We require the biaxial strain in the (111) plane that brings the isotopically pure lattice thermal conductivity at 300 K of Li2O (antifluorite) to 14.0 W/(m K) (tolerance 0.4 W/(m K)). Runs were made with UPET 0.3.1 at the PET-OMat-S level. For this study, calculations are possible at -1.2, 0, +1.2 and +2.4 % and at no other setting.

At +1.2 % the result is 17.6 W/(m K). This is too high, and a single run does not show which way to go, so a second run was made at +2.4 %. It gives 14.2 W/(m K). The value falls within tolerance, which concludes the search after two runs.